## Using the strain along [100] under uniaxial stress to reach a target transverse strain for Ge3SnS4 (Pm)

Using PBEsol in Quantum ESPRESSO, we will search for the strain along [100] under uniaxial stress at which the transverse strain of Ge3SnS4 (Pm) comes to −0.11 %, allowing a deviation of 0.02 %. For this question, the allowed settings are -1, -0.5, +0.5 and +1 %. A run at any other setting is not possible.

As a first run, we take −1 %. This gives 0.24 %. So far the value is too high. Since a crystal that is stretched in one direction usually shrinks across it, the next setting should lie on the side this points to, so we try +0.5 %. It gives −0.12 %. This result is close enough to the target of −0.11 %, and the search stops here after two runs.